**Screening of films with (010) faces for a target ionisation energy**

To identify a crystal with an ionisation energy of 8.514 eV (tolerance 0.100 eV) among 8 films with (010) faces, candidates were calculated sequentially with PBE in VASP. Geometry relaxation had been carried out with PBEsol and was not repeated here. Values of band gap for each candidate, from earlier calculations, are listed below.

| candidate | crystal structure | film | band gap (eV) |
|---|---|---|---|
| Ge2SnTe3(010) | Cm | 4.2 Å | 0.5 |
| PdSeS(010) | P2_12_12_1 | 8.6 Å | 0.2 |
| Si6Sb2N4O3(010) | – | 8 Å, Sb at the surface | 1.4 |
| ScGe2SbTe5(010) | Cm | 5.9 Å | 1.0 |
| TaAlO4(010) | Pbcn | 16.9 Å | 3.3 |
| Ge5Te4S(010) | Cm | 8.2 Å | 0.6 |
| HfTiO4(010) | P2_12_12 | 5.1 Å | 3.0 |
| AlHO2(010) | Pnma | 4.3 Å | 3.9 |

Earlier results show that ionisation energies of films with (010) faces mostly rise with their band gaps. The choice of candidates follows this.

HfTiO4(010) is calculated first and gives 6.716 eV.

Since the value is below the target, AlHO2(010) is chosen next for its larger band gap of 3.9 eV. It yields 8.493 eV.

The result matches the target, which identifies this crystal as the one sought and ends the search.